Search for the biaxial strain in the (111) plane that gives Si (diamond) a target minimum optical phonon frequency

At which biaxial strain in the (111) plane does Si (diamond) have a minimum optical phonon frequency of 496.5 cm⁻¹? A deviation of up to 2.0 cm⁻¹ is accepted. The search uses PET-OMAD-S calculations run in UPET. Calculations can be performed at -2, -1, +1 and +2 % and at no other setting.

At -2 %, the first run gives 516.7 cm⁻¹. Step one took the extreme setting. The value came out too high. This leaves settings on a single side. -1 % is chosen next. The result is 511.2 cm⁻¹. A linear estimate from the last two runs gives about +1.7 %. The closest setting available is +2 %. The run there gives 486.7 cm⁻¹. A straight line through the last two runs reaches the target at about +0.8 %. The nearest available setting is +1 %. It gives 496.4 cm⁻¹. This value is within the tolerance around the target of 496.5 cm⁻¹. The search is complete after four runs.